Which of these 8 films with (11-20) faces that contain sulfur reaches an ionisation energy of 4.79 eV (within 0.05 eV)? We check one candidate after another with revTPSS calculations in VASP 6.6.1. The crystal structures had been relaxed with PBEsol before these calculations.

We start from the band gap of the candidates, which earlier calculations have already provided.

| candidate | crystal structure | film | band gap (eV) |
|---|---|---|---|
| PbS(11-20) | NiAs type | 8.1 Å | 0.95 |
| Zn3Cd2Se2S3(11-20) | R3m | 4.0 Å | 2.68 |
| SnPbSeS(11-20) | R3m | 4.2 Å | 1.47 |
| ZnS(11-20) | wurtzite | 11.3 Å | 2.81 |
| Ge2TeS(11-20) | R3m | 8.0 Å | 0.75 |
| Hg2SeS(11-20) | P3m1 | 8.5 Å | 0.98 |
| Zn2TeS(11-20) | R3m | 4.0 Å | 2.89 |
| Zn2SeS(11-20) | P3m1 | 7.8 Å | 2.69 |

Among films with (11-20) faces that contain sulfur, a larger band gap has mostly gone together with a higher ionisation energy in earlier results, which helps guide the choice here. We start with Zn3Cd2Se2S3(11-20), which gives 6.02 eV. To bring the value down, we choose a crystal with a smaller band gap, namely Hg2SeS(11-20) (0.98 eV). The result is 5.57 eV. Too high, so the next candidate should have a smaller band gap. We take Ge2TeS(11-20) (0.75 eV) and get 4.80 eV. This is close enough to the target of 4.79 eV, so the search ends with this crystal after three runs.